**Locating a desired value of density among crystals of the NiAs type that contain nitrogen**

Among 10 crystals of the NiAs type that contain nitrogen, a crystal with a density of 8.276 g/cm³, within 0.300 g/cm³, was sought by calculating the density of one candidate after another with PET-OMat-S in UPET. The table below gives the known mean atomic mass of every candidate.

| candidate | mean atomic mass (u) |
|---|---|
| WN | 98.9 |
| MnN | 34.5 |
| VN | 32.5 |
| MoN | 55.0 |
| GdN | 85.6 |
| NbN | 53.5 |
| CrN | 33.0 |
| InN | 64.4 |
| GaN | 41.9 |
| TaN | 97.5 |

The choice was guided by earlier results for crystals of the NiAs type that contain nitrogen, in which a higher mean atomic mass usually accompanied a higher density.

1. The initial candidate, WN, has a calculated density of 16.102 g/cm³.
2. Since the value exceeds the target, the next candidate is GaN, whose mean atomic mass is lower at 41.9 u. Its result is 6.941 g/cm³.
3. According to a linear estimate, the target corresponds to a mean atomic mass of about 50.2 u. The candidate closest to this among those left is NbN (53.5 u), with a result of 8.120 g/cm³.

Its result meets the target of 8.276 g/cm³ within the tolerance, which identifies it as the crystal sought.